Among films with (100) faces that contain tin, a crystal with the wanted surface energy

This search covers 11 films with (100) faces that contain tin and looks for a surface energy of 0.79 J/m² within 0.05 J/m², using PET-OMat-S as implemented in UPET for one candidate after another.

The following table collects the mean nearest-neighbour distance of the candidates from earlier calculations.

| candidate | crystal structure | film | mean nearest-neighbour distance (Å) |
|---|---|---|---|
| LaCu2Sn2(100) | P4/nmm | 6.7 Å | 2.729 |
| GaSn2Pb2(100) | P2/c | 12.2 Å | 2.932 |
| BaSrTiSnO6(100) | I-4 | 5.7 Å | 2.042 |
| ScSnSe2I(100) | I-4m2 | 6.8 Å | 2.705 |
| LaGeSn(100) | I-4m2 | 6.5 Å | 2.867 |
| CoAgSn2(100) | Pmn2_1 | 7.8 Å | 2.615 |
| SiGeSnN4(100) | P2_1/m | 14.2 Å | 1.816 |
| HfSnO4(100) | Cmmm | 10.3 Å | 2.037 |
| Mg2SiSnN4(100) | I-4 | 4.7 Å | 1.905 |
| AuPdSn8(100) | C222 | 6.6 Å | 2.799 |
| ZnNiSn8(100) | C222 | 12.9 Å | 2.683 |

For films with (100) faces that contain tin, earlier results show a surface energy that is mostly lower where the mean nearest-neighbour distance is larger. We let this guide which candidate to try. First up is HfSnO4(100), with a result of 0.98 J/m². That is too high, so next we take a crystal with a larger mean nearest-neighbour distance: CoAgSn2(100), whose mean nearest-neighbour distance is 2.615 Å. It gives 0.41 J/m². That is too low, so next we take a crystal with a smaller mean nearest-neighbour distance: BaSrTiSnO6(100), whose mean nearest-neighbour distance is 2.042 Å. It gives 0.70 J/m². Closing this search with no result. The mean nearest-neighbour distance we need lies between 2.037 Å and 2.042 Å, judging from the results and from the rule we used to choose candidates. There is no candidate left untried in that range. Our best result was 0.70 J/m², obtained for BaSrTiSnO6(100).